Among 11 single layers, one is sought whose ionisation energy is 8.9 eV within 0.1 eV. Calculations with HSEsol in VASP are run on one candidate after another. The structures come from an earlier relaxation with r2SCAN.

Here is the band gap of each candidate, from earlier calculations.

| candidate | band gap (eV) |
|---|---|
| ZrSe2 | 1.2 |
| SnTe2 | 0.2 |
| Zr3HfTe2Se4S2 | 0.7 |
| Hf2TeSe2S | 0.7 |
| SnSe2 | 1.5 |
| SnS2 | 2.4 |
| SnO2 | 4.5 |
| WS2 | 2.3 |
| BiSbTe2S | 1.2 |
| WTe2 | 1.4 |
| AlClO | 7.4 |

In earlier results for single layers, the ionisation energy was mostly higher where the band gap was larger. This helps decide which candidate to try.

For WTe2, the first candidate, the calculation gives 5.1 eV. Since the result is too low, we turn to AlClO, which has a larger band gap (7.4 eV). It gives 8.9 eV. That fits the target of 8.9 eV. The crystal is found after two runs.